A screen of crystals that contain gold for a given maximum atomic spin moment

We search among 10 crystals that contain gold for one with a maximum atomic spin moment of 3.2 μB. A difference of 0.1 μB is allowed. Each candidate is calculated in turn with PBEsol in FLEUR. Below is the density of states near the Fermi level of each candidate, as found in earlier calculations.

```
candidate	DOS within 0.2 eV of the Fermi level (states/eV per atom)
Mn3Zn4Au (Cmmm)	0.625
LaNi4Au (P-6m2)	0.998
Mn2CoAuGe2 (P-6m2)	0.808
Mn2Ni4AuSi (R-3m)	0.707
Gd2AuSb4 (P-4m2)	0.529
NiAu (C2/m)	1.212
CrAuTe2 (P-3m1)	0.369
LaCoAuGe2 (I-4m2)	0.601
PrAl2Au2 (P4/nmm)	2.997
Ni2Au (Immm)	1.632
```

Earlier results hold a useful hint for crystals that contain gold. Those with a higher density of states near the Fermi level tend to have a smaller maximum atomic spin moment. So the density of states near the Fermi level guides the search.

First we calculate Ni2Au. Its maximum atomic spin moment is 0.5 μB. This lies below the target. So we move to a lower density of states near the Fermi level. LaCoAuGe2 has 0.601 states/eV per atom and gives 1.2 μB. This is too low. So we pick a crystal with a lower density of states near the Fermi level: CrAuTe2, with 0.369 states/eV per atom. It gives 3.1 μB. With this crystal the search is complete.